Calculations with vdW-DF-C09 in SIESTA 5.4.2 are run on 8 crystals that contain copper in turn. The aim is a formation energy of 0.22 eV/atom. The tolerance is 0.03 eV/atom.

For each candidate, the mean nearest-neighbour distance is already known from earlier calculations. The table shows these values.

| candidate | structure | mean nearest-neighbour distance (Å) |
|---|---|---|
| Sr2CuS2O | Immm | 2.3591 |
| Co2NiCu | Pmm2 | 2.4503 |
| Al2Cu | I4/mcm | 2.5280 |
| Al3Cu2Rh | P4/mmm | 2.5785 |
| Al2CuPt | P-6m2 | 2.5863 |
| MgCu2 | I4/mmm | 2.5444 |
| In2Cu3Bi | Amm2 | 2.6526 |
| Co5CuS8 | F-43m | 2.1852 |

Earlier results cover crystals that contain copper. They show that a larger mean nearest-neighbour distance mostly comes with a higher formation energy. The workflow uses this to pick candidates.

The first calculation is for Al3Cu2Rh. The formation energy is -0.48 eV/atom.

The result lies below the target. The search moves to a larger mean nearest-neighbour distance. The next candidate is In2Cu3Bi, with 2.6526 Å. It yields 0.20 eV/atom.

This crystal meets the tolerance. The search among candidates is complete.